## Screening films with (010) faces that contain silicon for a target work function

The question is which of 12 films with (010) faces that contain silicon reaches a work function of 3.2 eV within 0.1 eV. Calculations with r2SCAN in the unnamed code address one candidate at a time.

Mean nearest-neighbour distance from earlier calculations, by candidate:

```
candidate        crystal structure                     film  mean nearest-neighbour distance (Å)
W3MoSi8(010)                  Cmmm                   11.8 Å                               2.5431
CoPtSi2(010)                Pmc2_1                   17.7 Å                               2.2779
CoNiSiGe(010)               Pmn2_1                   15.8 Å                               2.2908
CoNi2PtSi4(010)                  –  12 Å, Pt at the surface                               2.2830
LiCo2CuSi4(010)                  –  11 Å, Li at the surface                               2.3115
TiVSi4(010)                   Amm2                    7.0 Å                               2.4371
Pd5PtSi3(010)                 Amm2                   22.2 Å                               2.4269
Co2PdPtSi4(010)                  –  12 Å, Pd at the surface                               2.2843
LaSi(010)                     Pnma                    5.9 Å                               2.7655
Co2CuAuSi4(010)                  –  11 Å, Au at the surface                               2.2968
Ti4PdSi2Ge(010)                  –   7 Å, Pd at the surface                               2.5428
MgSi(010)                      P-1                   11.5 Å                               2.5629
```

Guide for the choice: in earlier results on films with (010) faces that contain silicon, those with a larger mean nearest-neighbour distance mostly had a smaller work function.

The first candidate is LaSi(010), with a work function of 3.0 eV. Below target. MgSi(010), whose mean nearest-neighbour distance is smaller at 2.5629 Å, gives 3.2 eV. This crystal matches the target of 3.2 eV. The search ends after two runs.